We look for the biaxial strain in the (0001) plane that brings the net spin moment per atom of MnNiGe (P6_3/mmc) to 0.877 μB, within 0.004 μB, calculating each setting with PBE in GPAW. We can only run the calculations at -3, -2, -1 and 0 %.

The first run, at 0 %, gives 0.962 μB. The value from the first run, made at the extreme setting, is too high. With only one direction left, we take -2 % next. The result is 0.896 μB.

Following a straight line through the two latest results, the target should lie near -2.6 %. The run at -3 %, the nearest setting, gives 0.879 μB. This meets the target of 0.877 μB within the tolerance. The search is complete.